Which of 11 crystals of four elements has a minimum direct gap of 4.67 eV, within 0.10 eV? The minimum direct gap is calculated with BLYP in VASP, one candidate at a time. The geometries come from an earlier relaxation with PBEsol. Here is the mean atomic mass of every candidate, which is known beforehand.

| candidate | mean atomic mass (u) |
|---|---|
| Ba8P4H2O (I4/mmm) | 83 |
| SrTiGaIr (F-43m) | 99 |
| ZrHfTi2O8 (Pmm2) | 41 |
| Ba2ZrSnO6 (P4/mmm) | 58 |
| Ba2ZrTiO6 (P4mm) | 51 |
| K2AlTlBr6 (Fm-3m) | 79 |
| BaSrZr2O6 (R3m) | 50 |
| Sr2YTaF12 (C222) | 42 |
| K2TlSbBr6 (Fm-3m) | 88 |
| Ba2ZrPbO6 (P4/mmm) | 67 |
| LiGaSeS (Pmn2_1) | 47 |

Previous results for crystals of four elements point to a simple pattern. Where the mean atomic mass is higher, the minimum direct gap is mostly smaller, and the search follows that.

1. For the first candidate, K2TlSbBr6, the calculated minimum direct gap is 0.84 eV.
2. Since the value falls short, we turn to Sr2YTaF12, with a lower mean atomic mass of 42 u. The result is 4.61 eV.

This crystal meets the target, so the search is done.